At which biaxial strain in the (0001) plane does the mean nearest-neighbour distance of AlN (wurtzite) reach 1.902 Å, within 0.001 Å? Calculations with r2SCAN in GPAW are used to answer this question. Calculations are available only at the following settings: 0, +1, +2 and +3 %.

The first run, at +3 %, gives 1.909 Å.

It is well established that stretching a crystal usually moves its atoms apart. As the current result was too high, the setting +2 % was the sensible next choice, and it returned 1.907 Å.

A linear estimate from the two most recent results points to roughly −0.5 %. The closest setting that can be used is 0 %, and it yields 1.891 Å.

A straight line through the previous two results meets the target at approximately +1.4 %. Running at the nearest available setting, +1 %, gives 1.903 Å.

That is close enough to the target of 1.902 Å, so the search stops after four runs.